Among 12 crystals of space group I4/m, one with a mean nearest-neighbour distance of 2.0193 Å (tolerance 0.0300 Å) is sought. The mean nearest-neighbour distance is calculated candidate by candidate using PBE in Quantum ESPRESSO. Each candidate's mean atomic mass is available beforehand and is given in the table.

```
candidate,mean atomic mass (u)
Nb5CN4,53
YSc4N5,34
Sr2TaGaO6,52
ScHf4N5,83
MnAu4,169
MgCd2MoO6,44
Sr2HfSnO6,57
Ca2MgMoO6,30
Sr2TiNbO6,41
YIn4N5,62
Mo5As4,87
Al4W,58
```

Earlier results for crystals of space group I4/m show that those with a higher mean atomic mass mostly have a larger mean nearest-neighbour distance, which guides the choice of candidate.

1. Al4W is tried first and gives 2.6657 Å.
2. Since this lies above the target, the next candidate is Ca2MgMoO6, with a lower mean atomic mass of 30 u. It gives 2.0358 Å.

This is the crystal that matches 2.0193 Å, so the search finishes here.